### Tuning the strain along [110] under uniaxial stress to reach a chosen density in SrTi2PbO6 (P4mm)

The goal is a density of 6.365 g/cm³ for SrTi2PbO6 (P4mm), within 0.004 g/cm³. We look for the strain along [110] under uniaxial stress that gives it. The runs use rVV10 in VASP. Nothing between the listed points is computed. The available settings are -1.5, 0, +1.5 and +3 %.

At 0 %, the first run gives 6.429 g/cm³. The value came out too high. What we know is that stretching a crystal usually lowers its density. So +3 % is the sensible next step. It gives 6.365 g/cm³. This is close enough to 6.365 g/cm³. We are done, after two runs.